We look for a mean nearest-neighbour distance of 2.480 Å, within 0.020 Å, among 8 crystals of space group Pmn2_1. Each candidate is calculated separately. The method is SevenNet-l3i5, the program SevenNet.

For each candidate we already know the mean atomic mass:

```
candidate   mean atomic mass (u)
TiNbO4                        34
NiPdB                         59
CrCoB2                        33
SiGeO4                        27
Co2CS                         40
HfNiSi2                       73
Ti2NiPtSi2                    68
MnCu2SiS4                     42
```

We choose the next candidate with a rule from earlier results. For crystals of space group Pmn2_1, the mean nearest-neighbour distance is mostly larger when the mean atomic mass is higher.

1. We start with Co2CS. The result is 1.956 Å.
2. This lies below the target. So we move to a higher mean atomic mass. HfNiSi2 has 73 u and gives 2.472 Å.

The result is close enough to 2.480 Å, and the search stops here.